Searching among crystals that contain oxygen for a particular minimum direct gap

My aim was a crystal with a minimum direct gap of 3.4 eV, within 0.1 eV, chosen from 11 crystals that contain oxygen. I calculated each candidate's minimum direct gap in turn with PBE in VASP 6.6.1. For each candidate, the formation energy is known from earlier calculations. Here are the values.

```
candidate              formation energy (eV/atom)
KZr2BiO6 (Pmm2)                           -2.6239
MgZnO2 (Pmc2_1)                           -2.0569
LaY2ScO6 (Cm)                             -3.4647
CaZn3O4 (Cm)                              -1.7466
MgZnGeO4 (I2_12_12_1)                     -1.9325
Ba2SrTi2SnO9 (Cmmm)                       -2.8145
LiLaTi2O6 (P4/mmm)                        -3.0274
BaSnO3 (Imma)                             -2.1980
Bi2Te2O (P4/nmm)                          -0.4814
In2O3 (Pbca)                              -1.5459
SrHfTiSnO6 (F-43m)                        -2.7980
```

In earlier results for crystals that contain oxygen, a higher formation energy is mostly paired with a smaller minimum direct gap. I used that pattern to decide which candidate to try.

The first candidate is Ba2SrTi2SnO9, and its minimum direct gap comes out as 2.4 eV. The value is too low, so the next candidate has a lower formation energy: LaY2ScO6, at -3.4647 eV/atom, giving 3.4 eV. This crystal fits the target of 3.4 eV, and I stopped there after two runs.